To find a crystal among 12 crystals of three elements with an effective hole mass of 1.5 mₑ (within 0.1 mₑ), I calculated candidates one at a time using LAK in VASP. Structures came from an earlier relaxation with r2SCAN. For each candidate, the minimum direct gap is available from earlier calculations:

```
candidate        minimum direct gap (eV)
Cd7HgSe8 (P3m1)                      0.9
Mg3Zn5Te8 (Pm)                       2.3
Ba2CdO3 (Pnma)                       2.8
CsSnI3 (P4/mbm)                      0.7
Zn4CdO5 (I-4m2)                      0.9
AlIn5As6 (Cm)                        0.9
Si5GeN8 (Cc)                         5.3
TiSiO4 (I-4m2)                       3.0
Al3SbAs2 (Cm)                        1.5
SiGe3O8 (P2/m)                       3.5
ZnMoO4 (I4_1/a)                      2.4
Zn2SeS (P3m1)                        2.5
```

The choice is guided by a trend seen in earlier results for crystals of three elements: a larger minimum direct gap mostly goes with a larger effective hole mass.

Starting with AlIn5As6, the result is 0.1 mₑ. Since the result is below the target, I picked Zn2SeS, with a larger minimum direct gap of 2.5 eV, and got 0.4 mₑ. To bring the value up, SiGe3O8 is next, as its minimum direct gap is larger (3.5 eV). The result is 1.3 mₑ. That is too low, so a crystal with a larger minimum direct gap comes next: Si5GeN8, whose minimum direct gap is 5.3 eV. It gives 1.5 mₑ. With that, the search is over, since this crystal meets the target within tolerance.